Searching crystals that contain lead for a chosen minimum direct gap

We ask which of 14 crystals that contain lead has a minimum direct gap of 4.23 eV, within 0.10 eV. The minimum direct gap is calculated with PBEsol in VASP 6.6.1, one candidate at a time.

Earlier calculations provide the volume per atom for all of the candidates, summarised in the table that follows.

| candidate | volume per atom (Å³) |
|---|---|
| LuNbPb2O6 (P4/mmm) | 14.142 |
| MgZnPbS3 (P3m1) | 19.401 |
| Pb3SeS2 (P-3m1) | 26.583 |
| NaPbI3 (cubic perovskite) | 47.682 |
| Zr2Pb4Sb2O13 (Imm2) | 14.472 |
| MgPb4Te3Se2 (I-4m2) | 38.495 |
| BaZr2PbO6 (Pm) | 14.631 |
| GePbB2O6 (R-3) | 11.020 |
| Tl2SnPbI6 (P4/mmm) | 45.959 |
| Rb2SnPbI6 (P4/mmm) | 47.427 |
| La2ZrPbO6 (R32) | 17.007 |
| SrHf2PbSe6 (Amm2) | 26.224 |
| Li2GePbSe4 (I-4) | 27.192 |
| CaScPbBiO6 (F-43m) | 13.826 |

Within crystals that contain lead, earlier results link a larger volume per atom to a smaller minimum direct gap in most cases, which offers a guide for the search.

1. For LuNbPb2O6, the first candidate, the calculated minimum direct gap is 0.50 eV.
2. That falls short of the target, which points to a smaller volume per atom. The next candidate is GePbB2O6 (11.020 Å³), and it yields 4.30 eV.

That crystal meets the target within the tolerance, so the search concludes here, having taken two runs.